Adjustment of the share of O replaced by S to reach a chosen volume per atom for Zn3CdO4 (Amm2)

At what share of O replaced by S does the volume per atom of Zn3CdO4 (Amm2) reach 19.368 Å³, to within 0.400 Å³? This is answered with a series of PBEsol calculations in the unnamed plane-wave code. The workflow supports runs at the following settings only: 0, 25, 50, 75 and 100 %.

We start at 50 %, which gives 17.022 Å³.

Since the value is too low and one run gives no sense of direction, 75 % is tried next. The result is 19.222 Å³.

With this value inside the tolerance, the workflow finishes.